A search of films that contain cadmium for a prescribed ionisation energy

This section searches 9 films that contain cadmium for an ionisation energy of 5.97 eV within 0.06 eV, calculating one candidate at a time with PBE in Quantum ESPRESSO. The following table lists the candidates together with their band gap, taken from earlier calculations.

<table>
<tr><th>candidate</th><th>crystal structure</th><th>film</th><th>band gap (eV)</th></tr>
<tr><td>Y4CdAs4S(11-20)</td><td>R3m</td><td>9.0 Å</td><td>1.142</td></tr>
<tr><td>CdSiO3(100)</td><td>C2/m</td><td>20.2 Å</td><td>2.052</td></tr>
<tr><td>Cd4PbSe5(100)</td><td>Imm2</td><td>6.6 Å</td><td>1.271</td></tr>
<tr><td>MnCdSe2(11-20)</td><td>R3m</td><td>8.6 Å</td><td>0.519</td></tr>
<tr><td>Zn3Cd2TeS4(11-20)</td><td>R3m</td><td>6.1 Å</td><td>1.746</td></tr>
<tr><td>BaCdSbF(100)</td><td>P4/nmm</td><td>7.0 Å</td><td>0.472</td></tr>
<tr><td>Cd5HgS6(010)</td><td>Cm</td><td>18.9 Å</td><td>1.043</td></tr>
<tr><td>Zn3Cd2SeS4(11-20)</td><td>R3m</td><td>6.0 Å</td><td>2.072</td></tr>
<tr><td>Cd3H2F4(111)</td><td>–</td><td>10 Å, H at the surface</td><td>2.184</td></tr>
</table>

In earlier results for films that contain cadmium, the band gap and the ionisation energy mostly rise together, a larger band gap corresponding to a higher ionisation energy. This trend directs the search.

1. The search begins with Cd4PbSe5(100). Its ionisation energy is 5.19 eV.
2. The value lies below the target. Choosing a larger band gap, the next candidate is CdSiO3(100) at 2.052 eV, giving 6.95 eV.
3. A straight line through the last two results places the target at a band gap of about 1.617 eV. Of the remaining candidates, Zn3Cd2TeS4(11-20) comes nearest (1.746 eV), and it gives 5.61 eV.

The three runs made did not yield the wanted crystal. Its band gap is expected to lie between 1.746 eV and 2.052 eV, an estimate based on the results so far and on the rule that directed the search. Every untried candidate lies outside this interval. The closest value obtained was 5.61 eV, for Zn3Cd2TeS4(11-20).